I looked for a minimum direct gap of 3.7 eV, within 0.2 eV, among 15 crystals that contain hydrogen. Each candidate was calculated in turn, using PBEsol in VASP 6.6.1. Before these runs, the structures were relaxed with a different method, PBE. The table lists the mean atomic mass of each candidate. These values were known beforehand.

| candidate | structure | mean atomic mass (u) |
|---|---|---|
| CaGaGeH | P3m1 | 45.86 |
| NbBiH2O6 | R-3 | 39.99 |
| Na3HF2 | C2/m | 18.00 |
| SrCaH4 | Pmn2_1 | 21.96 |
| BaTiTe2H2 | Pmm2 | 73.74 |
| AlHO2 | Pnma | 15.00 |
| CaHF | half-Heusler | 20.03 |
| Rb2KScH6 | Fm-3m | 26.10 |
| CsH | CsCl type | 66.96 |
| SrGaGeH | P3m1 | 57.75 |
| SrH2 | fluorite | 29.88 |
| AlPbH2O2F3 | P-1 | 36.13 |
| BaTiH2S2 | Pmm2 | 41.89 |
| RbHO | P2_1/m | 34.16 |
| BaTiH2Se2 | Pmm2 | 57.53 |

Earlier results help here. For crystals that contain hydrogen, those with a higher mean atomic mass mostly show a smaller minimum direct gap. So the mean atomic mass guides the search. First up was Rb2KScH6. The result was 2.8 eV. Too low. Next was Na3HF2, with a lower mean atomic mass of 18.00 u. The result was 4.1 eV. Drawing a straight line through the last two points gives a mean atomic mass of roughly 20.49 u. CaHF, at 20.03 u, is the nearest one left. It gave 4.9 eV. The result for CaHF moved away from the target, against the rule of thumb. So mean atomic mass isn't all that counts. I carried on with the search. To bring the value down toward the target, we try SrCaH4, with a higher mean atomic mass of 21.96 u. The result is 3.6 eV. This one fits, so I stopped here.